Objective: identify which of 11 crystals that contain cadmium has a formation energy of -0.3221 eV/atom, within 0.0300 eV/atom. The formation energy is calculated for one candidate at a time with PBEsol in VASP 6.6.1. Earlier calculations give the following values of mean nearest-neighbour distance for the candidates.

<table>
<tr><th>candidate</th><th>structure</th><th>mean nearest-neighbour distance (Å)</th></tr>
<tr><td>Cd2PbTe2Se</td><td>Imm2</td><td>2.7849</td></tr>
<tr><td>Mg2ZnCd2Te5</td><td>R3m</td><td>2.7431</td></tr>
<tr><td>Cd3HgS4</td><td>Cm</td><td>2.5281</td></tr>
<tr><td>Cd6SeS5</td><td>P3m1</td><td>2.5359</td></tr>
<tr><td>Cd2SnO4</td><td>Imma</td><td>2.1204</td></tr>
<tr><td>Cd2SeSO8</td><td>Amm2</td><td>1.6847</td></tr>
<tr><td>CdHgSeS</td><td>R3m</td><td>2.5605</td></tr>
<tr><td>Cd4Hg3Te6Se</td><td>Cm</td><td>2.7675</td></tr>
<tr><td>BeCd2Te2S</td><td>I-4m2</td><td>2.5060</td></tr>
<tr><td>V2CdSe4</td><td>spinel</td><td>2.5496</td></tr>
<tr><td>Mg2BeCd2HgSe6</td><td>Pm</td><td>2.4688</td></tr>
</table>

Among crystals that contain cadmium, a larger mean nearest-neighbour distance has mostly gone with a higher formation energy in earlier results. The next candidate is chosen on this basis.

The search begins with Mg2BeCd2HgSe6, which gives -0.7149 eV/atom.

Since the value falls short of the target, the search moves to a larger mean nearest-neighbour distance. Cd4Hg3Te6Se, at 2.7675 Å, gives -0.2923 eV/atom.

The value lies within the tolerance around the target of -0.3221 eV/atom, so this crystal is the one sought.